**Which strain along [100] under uniaxial stress gives AlInCu2O4 (C2/m) the wanted uniaxial stress**

This section looks for the strain along [100] under uniaxial stress at which the uniaxial stress of AlInCu2O4 (C2/m) is 2.11 GPa, within 0.30 GPa. All runs use PBEsol in VASP. Calculations can be carried out only at the following settings: -1, -0.5, +0.5 and +1 %.

Starting at −1 %, the result is −2.85 GPa.

Because more stretching needs more tensile stress, a value that is too low indicates which side to search next. The choice is +0.5 %, giving 1.47 GPa.

Since the last step was too small, the next run goes further, to +1 %, and gives 3.01 GPa.

Since +0.5 % and +1 % are adjacent settings whose results enclose the target of 2.11 GPa, no further setting can be tried, and neither result is within the tolerance. The closest value is 1.47 GPa, from +0.5 %. By linear interpolation, the target would be reached at about +0.71 %.